Using PET-OMAD-S in UPET 0.3.1, we will calculate the maximum zone-centre phonon frequency without LO shift of 10 crystals that contain arsenic one by one until we find one at 324.65 cm⁻¹, allowing a deviation of 7.00 cm⁻¹. To guide the choice, the table below gives the known mean atomic mass for every candidate.

```
candidate   structure  mean atomic mass (u)
Ga5InAs4P2         Pm                 68.76
Pd2BiAs         P-6m2                124.19
Ga3In2AsN6       P3m1                 49.81
SrRu2As2       I4/mmm                 87.92
Al4GaAs2P3        R3m                 42.04
VZn2InAs4         I-4                 74.53
GaAl3As4        P-43m                 56.29
In3AsP2         I-4m2                 80.22
Al7As3P4           Cm                 38.40
Mg4AuAs3        P-6m2                 64.87
```

Earlier results for crystals that contain arsenic show that those with a higher mean atomic mass mostly have a lower maximum zone-centre phonon frequency without LO shift. We can use this to guide the choice. As a first try, Pd2BiAs gives 191.38 cm⁻¹. This is too low, so a crystal with a lower mean atomic mass is taken next: SrRu2As2, with 87.92 u. It gives 276.33 cm⁻¹. From the last two results, a linear estimate points to a mean atomic mass of roughly 67.29 u. We try Ga5InAs4P2, whose mean atomic mass of 68.76 u is nearest, and obtain 347.47 cm⁻¹. Using a straight line through the two latest results, the estimate is a mean atomic mass of about 74.91 u. Of the candidates left, VZn2InAs4 (74.53 u) is closest, and its result is 327.02 cm⁻¹. That value is close enough to the target of 324.65 cm⁻¹, and this crystal is the one the search was after. It took four runs.